# Matching the volume per atom of Si4SnC5 (P3m1) to a target value through the strain along [11-20] under uniaxial stress

At which strain along [11-20] under uniaxial stress does the volume per atom of Si4SnC5 (P3m1) come to 11.757 Å³, within 0.010 Å³? This is determined with GFN1-xTB in tblite. Calculations are available for 0, +1.5, +3 and +4.5 % only.

The first calculation, at 0 %, results in 11.660 Å³. It is known that stretching a crystal usually gives it more volume. As the current value is too low, +1.5 % is run next and gives 11.759 Å³.

This is within the tolerance, and the search is ended. An interpolation between the runs gives about +1.47 % as the setting for exactly 11.757 Å³.